It is asked at which strain along [0001] under uniaxial stress the volume per atom of InAlN2 (P3m1) reaches 13.00 Å³, within 0.02 Å³. The question is answered by calculations with PBEsol in Quantum ESPRESSO. The settings open to calculation are restricted to -1.5, 0, +1.5 and +3 %.

The first run, at -1.5 %, gives 12.79 Å³. Because the current result is too low and stretching a crystal usually gives it more volume, the search proceeds to +1.5 %. The value found there is 12.96 Å³. The target has been approached but not reached, and the next run is accordingly made further on, at +3 %. The result is 13.06 Å³. The target of 13.00 Å³ lies between the results for the neighbouring settings +1.5 % and +3 %, but neither result falls within the tolerance. The closest is obtained at +1.5 %, with 12.96 Å³. A linear interpolation between the two results reaches the target at about +2.1 %.